## Screening crystals that contain cadmium for a target formation energy

Which of 12 crystals that contain cadmium has a formation energy of -0.564 eV/atom, to within 0.020 eV/atom? To answer this, candidates are calculated one after another with PET-OMAD-S in UPET. As a basis for the selection, the table lists the previously known mean atomic mass of each candidate.

| candidate | structure | mean atomic mass (u) |
|---|---|---|
| Cd3As2 | Pn-3m | 97 |
| Zn3BeCd3Se7 | R3m | 78 |
| SrCd2AsP | P4mm | 84 |
| Cd3TeSe2 | Immm | 104 |
| CdTe | rock salt | 120 |
| Cd6HgTe7 | R3m | 126 |
| AlGaCdTe4 | I-4 | 103 |
| Sc2CdS4 | I-42d | 47 |
| In2CdSnAs3P | Cc | 90 |
| CdZnS2 | R3m | 60 |
| MgZnCd8Se10 | Pm | 89 |
| Cd3PbSe4 | Pm-3m | 108 |

In earlier results for crystals that contain cadmium, the crystals with a higher mean atomic mass mostly also have a higher formation energy. The search makes use of this.

SrCd2AsP is calculated first. Its formation energy is -0.467 eV/atom. Since the result is too high, the search moves to a lower mean atomic mass. The candidate CdZnS2, whose mean atomic mass is 60 u, gives -0.701 eV/atom. According to a linear estimate based on the last two results, the target corresponds to a mean atomic mass of about 74 u. Zn3BeCd3Se7, at 78 u, is the closest candidate remaining and gives -0.593 eV/atom. The screening stops here without a result. Taken together, the computed values and the selection rule indicate a mean atomic mass between 78 u and 84 u for the wanted crystal, and none of the candidates still untried lies in that range. The value closest to the target of -0.564 eV/atom was -0.593 eV/atom, obtained for Zn3BeCd3Se7.